Calculations with PET-OMat-S in UPET, done one candidate at a time, were used to find which of 12 crystals of space group R3 that contain ruthenium has a volume per atom of 13.44 Å³, within 0.20 Å³. Mean atomic mass is available for all candidates beforehand:

| candidate | mean atomic mass (u) |
|---|---|
| V2CoRuO6 | 35.79 |
| Ni3RuSn4 | 94.00 |
| Al5Cu5Ru2 | 54.56 |
| LaSc2RuO6 | 42.59 |
| ScNi2RuO6 | 35.94 |
| Ru4Si3Ge | 70.15 |
| Ru4SiC3 | 58.55 |
| Ti2RuBiO6 | 50.18 |
| Ru4SiGe3 | 81.28 |
| Sc2FeRuO6 | 34.28 |
| Ir3RuSn4 | 144.07 |
| ScAl2RuO6 | 29.60 |

Previous results for crystals of space group R3 that contain ruthenium say that a higher mean atomic mass mostly means a larger volume per atom, at least within this group. The search relies on that. I started with Ni3RuSn4. Result: 16.69 Å³. Too high, so next a crystal with a lower mean atomic mass: Ti2RuBiO6 (50.18 u), which gives 11.75 Å³. A linear estimate through the last two runs gives about 65.17 u in mean atomic mass. The closest candidate not yet run is Ru4Si3Ge, at 70.15 u. It gives 13.61 Å³. This crystal meets the target within the tolerance. Total: three runs.